Let me now determine at which pressure the density of HfSnS4 (P-3m1) equals 5.336 g/cm³ to within 0.010 g/cm³. I calculate it with PBE+D3(BJ), running GPAW. I can only run the calculation at 0, 0.5, 1 and 2 GPa, so I will restrict the search to these settings.

The first run, at 2 GPa, gives 5.620 g/cm³. So far the result is too high, and I know that pressure raises the density. That points me to 0.5 GPa. It gives 5.421 g/cm³. If the value changed linearly, the target would be reached at about -0.14 GPa. The closest available setting is 0 GPa. It gives 5.339 g/cm³. The result lies within the tolerance of the target, so I am done after three runs.

The table below lists all the runs I have just described, in the order in which I made them.

```
pressure (GPa)  density (g/cm³)
2                         5.620
0.5                       5.421
0                         5.339
```